### Target density in crystals that contain copper

We look for a density of 8.9 g/cm³, within 0.2 g/cm³, among 10 crystals that contain copper. Each candidate gets its own PBEsol calculation in GPAW 26.7.0. The following table gives the mean atomic mass, known in advance, for all candidates:

| candidate | mean atomic mass (u) |
|---|---|
| ZnCu2GeS4 (I-4) | 49 |
| MgCu2SnTe4 (I-4) | 98 |
| MnCu2Sn (Cmcm) | 75 |
| Zr4Cu3Ir (P4/mmm) | 93 |
| Ni2Cu3 (C2/m) | 62 |
| AlCu2Au (Heusler) | 88 |
| CuGeSe3 (R3c) | 75 |
| CuAg2Sn (P2_1/m) | 99 |
| Cs2CuF4 (I4/mmm) | 58 |
| Cu3AgO2 (R-3m) | 55 |

The choice is guided by earlier results. For crystals that contain copper, a higher mean atomic mass mostly means a higher density. The first candidate is AlCu2Au. Its density comes out at 10.7 g/cm³. This is too high. The next candidate should have a lower mean atomic mass. MnCu2Sn, at 75 u, gives 8.8 g/cm³. This crystal meets the target. No further candidates are needed.